## Which of the crystals that contain sulfur has the wanted formation energy

The task is to find, among 12 crystals that contain sulfur, one whose formation energy is -1.453 eV/atom, within 0.030 eV/atom. I calculate candidates one by one with LDA in CP2K. Here is the volume per atom for each candidate, as known from earlier calculations.

```
candidate	volume per atom (Å³)
CuPS (Pnma)	16.619
Pb3SeS2 (I4/mmm)	25.341
Hg2SeS (P3m1)	26.425
AlGaS3 (R32)	17.179
Sn3SO6 (Cmcm)	16.253
Zn3CdS4 (P-4m2)	20.007
TiSnS4 (Imma)	20.357
SnPb2SeS2 (Imm2)	24.875
ZnPb2Te2S (P-3m1)	26.091
TiMoTeSe2S (Pm)	20.733
ZrTiSn2S8 (P2)	20.649
NaTlS2 (R-3m)	21.338
```

The choice follows a trend from earlier results for crystals that contain sulfur: a larger volume per atom mostly comes with a higher formation energy.

The first candidate is ZrTiSn2S8, with a formation energy of -1.000 eV/atom. That is too high, so I take a crystal with a smaller volume per atom next: Sn3SO6, whose volume per atom is 16.253 Å³. It gives -1.450 eV/atom. This lies within the tolerance, so the search ends with this crystal after two runs.